Among 12 crystals that contain lithium, one with a formation energy of -3.3075 eV/atom, within 0.0800 eV/atom, was searched for by calculating candidates one by one with HSE06 in the unnamed code.

For each candidate, the table below lists the volume per atom from earlier calculations.

```
candidate           volume per atom (Å³)
Na3LiC2O6 (P-6m2)                 12.169
NaLiCO3 (P6_3/mmc)                11.987
LiYRhSb (F-43m)                   17.906
Li9BiSb2 (Immm)                   17.684
Li2SnF6 (P321)                    11.673
LiScRhSb (F-43m)                  16.249
NaLi3C2O6 (P-3m1)                 10.808
Li6Si2SnF18 (P3)                  10.556
Li3AlGa2O6 (Cm)                   10.561
LiLuRhSb (F-43m)                  17.367
Li2SiF6 (P321)                     9.922
Li6SiSn2F18 (P3)                  11.165
```

In earlier results for crystals that contain lithium, those with a larger volume per atom were mostly found to have a higher formation energy, and the candidates were selected accordingly.

We began with Li9BiSb2, whose formation energy comes out as -0.6959 eV/atom. Being too high, the value calls for a smaller volume per atom. For Li2SiF6, with 9.922 Å³, the result is -3.2809 eV/atom. Li2SiF6 meets the target with -3.2809 eV/atom, after two runs.